# Strain along [0001] under uniaxial stress required for a target minimum direct gap in Mg4SiGeO8 (P3m1)

The question here is at which strain along [0001] under uniaxial stress the minimum direct gap of Mg4SiGeO8 (P3m1) reaches 4.10 eV, within 0.01 eV. Calculations with rev-vdW-DF2 in CP2K are used to answer it. The structures used here come from an earlier relaxation with r2SCAN. The available settings are limited to -1.6, -0.8, 0, +0.8 and +1.6 %, and no runs are possible between or beyond them.

Starting at 0 %, the calculation gives 4.00 eV. The value is too low, and a single run does not indicate the direction. A second run at -1.6 % therefore follows, and it gives 4.10 eV. That is within the accepted range of the target, so the search finishes here.